Which of 8 bismuth-doped crystals reaches a substitution energy of 6.2 eV, within 0.2 eV? To answer this, I computed the substitution energy of one candidate at a time with MACE-MPA-0+D3(BJ) in MACE 0.3.16.

The following table gives the previously calculated distance to the site's neighbours for each candidate.

```
candidate     crystal structure                                                                defect  mean distance to neighbours (Å)
SiGeO4                   C222_1                                            Bi-doped, cell of 24 atoms                            2.132
SnS2                  CdI2 type  Bi-doped, −2.4% biaxial strain in the (0001) plane, cell of 27 atoms                            2.711
Te6Br2O11                  Cmcm                                            Bi-doped, cell of 38 atoms                            2.223
Zn2CdHgSe2S2                 Pm                                            Bi-doped, cell of 32 atoms                            2.761
ZrSiGe2O8                  C2/m                                            Bi-doped, cell of 48 atoms                            2.149
FeAg2SnS4                  Fmm2                                            Bi-doped, cell of 32 atoms                            2.682
Ga4Te3S                    P3m1                                            Bi-doped, cell of 32 atoms                            2.708
TiO2                       Pbcn                                            Bi-doped, cell of 24 atoms                            2.214
```

I chose candidates using a trend seen in earlier results for bismuth-doped crystals: those with a larger distance to the site's neighbours mostly have a lower substitution energy.

I began with Bi-doped Ga4Te3S and found a substitution energy of 1.4 eV.

That is too low. Moving to a smaller distance to the site's neighbours, I calculated Bi-doped Te6Br2O11, whose distance to the site's neighbours is 2.223 Å, and found -0.5 eV.

With Bi-doped Te6Br2O11, the value went the wrong way, despite the rule of thumb. I conclude that the distance to the site's neighbours is not all that counts, and I continued with the remaining candidates. With the result too low, I selected Bi-doped ZrSiGe2O8, which has a smaller distance to the site's neighbours of 2.149 Å. It yielded 7.4 eV.

That is too high. Moving to a larger distance to the site's neighbours, I calculated Bi-doped TiO2, whose distance to the site's neighbours is 2.214 Å, and found 6.3 eV.

This matches the target of 6.2 eV within the tolerance, so the search ended here after four runs.